For NbFeSb (half-Heusler), the mean nearest-neighbour distance should reach 2.5564 Å, give or take 0.0010 Å. The setting varied is the strain along [001] under uniaxial stress, and each run uses PBEsol in VASP 6.6.1. Runs are available only at the following settings: 0, +1.5, +3 and +4.5 %.

The first run, at 0 %, gives 2.5494 Å. Going to +3 % is the natural next step, because the value is too low and stretching a crystal usually moves its atoms apart. The run at +3 % gives 2.5638 Å. The last two runs, joined by a straight line, give an estimate of about +1.5 %. The next run therefore goes to +1.5 %, the nearest available setting, giving 2.5564 Å. That is within the tolerance of the target, so the search ends after three runs in total.